# Picking a crystal by its band gap among crystals of space group R3m

Here's the question. We have 12 crystals of space group R3m. Which one has a band gap of 4.951 eV, within 0.100 eV? We calculate the band gap with LDA in CP2K, one candidate at a time. The geometries here were relaxed with PBEsol first. These calculations used them as they were.

First, the mean atomic mass. We already have it for all of them:

| candidate | mean atomic mass (u) |
|---|---|
| Zn3Hg2S5 | 76 |
| Ca3SbPO8 | 31 |
| Al7GaP8 | 32 |
| Ca2Zn3O5 | 36 |
| CuAsS2 | 51 |
| CuSbS2 | 62 |
| Al2Ga3Bi2Sb3 | 105 |
| Al2GaInP4 | 45 |
| Hg5Se2S3 | 126 |
| CuPS2 | 40 |
| Si3GeO8 | 24 |
| Ga5Sb3As2 | 86 |

In crystals of space group R3m, earlier results link the two the other way round. A higher mean atomic mass mostly means a smaller band gap. We let that steer the choice.

For Zn3Hg2S5, the band gap is 0.191 eV. That's our starting point.

Too low. So next we want a lower mean atomic mass. That's Ca3SbPO8, at 31 u. It gives 3.289 eV.

Below target. Next is Si3GeO8, whose mean atomic mass is lower, at 24 u. We get 4.916 eV.

That is close enough to 4.951 eV. We are done after three runs.